# Finding the pressure that gives Al4C3 (R-3m) a chosen Debye temperature

At which pressure does the Debye temperature of Al4C3 (R-3m) come to 912 K, within 2 K? The following runs with PET-OMAD-S in UPET settle this. Calculations are available only at the following settings: 0, 5, 10, 15 and 20 GPa.

The first run, at 0 GPa, gives 871 K. Since the first run already sat at one end of the range and fell short, the search can only continue in one direction. The next run uses 5 GPa and returns 880 K. Drawing a straight line through the last two results, we expect the target near 22.8 GPa. We run the closest available setting, 20 GPa, and get 911 K. Since this is close enough to 912 K, within the tolerance, no further runs are needed. The search took three runs in total.